This section records a search among 11 crystals that contain cadmium for one with a degree of spin polarisation near the Fermi level of 93.67 %, within 4.00 %. Each candidate was calculated in turn with rev-vdW-DF2 in VASP 6.6.1. Values of the mean nearest-neighbour distance from earlier calculations are available for all candidates. They are listed here.

| candidate | structure | mean nearest-neighbour distance (Å) |
|---|---|---|
| CdNiGe2O4 | Cm | 1.9503 |
| Ba2CdOsO6 | Fm-3m | 2.1715 |
| CdNiO4 | Amm2 | 1.9604 |
| CdFeCl4 | C2/m | 2.5056 |
| CrCdO2 | P4/mmm | 2.0885 |
| CdCu2SnO4 | P4mm | 2.0271 |
| CdFeO2 | P4/mmm | 2.0704 |
| CdCu2PbO4 | P4mm | 2.0526 |
| CdMoCl6 | R-3m | 2.4242 |
| CdCuGe2O4 | P4mm | 2.0720 |
| CdCoO2 | P4/mmm | 2.0388 |

Among crystals that contain cadmium, earlier results show that those with a larger mean nearest-neighbour distance mostly have a higher degree of spin polarisation near the Fermi level. I used this to guide the choice.

I started with CdCu2SnO4, which gives 5.84 %. Since the result is too low, the next candidate has a larger mean nearest-neighbour distance. I chose CdMoCl6 (2.4242 Å), which gives 100.00 %. The result lies above the target, so the next candidate was CrCdO2, with a smaller mean nearest-neighbour distance of 2.0885 Å. Its result is 79.61 %. The result lies below the target, so the next candidate was Ba2CdOsO6, with a larger mean nearest-neighbour distance of 2.1715 Å. Its result is 93.79 %. This is the crystal sought, with a value that matches 93.67 % within the tolerance.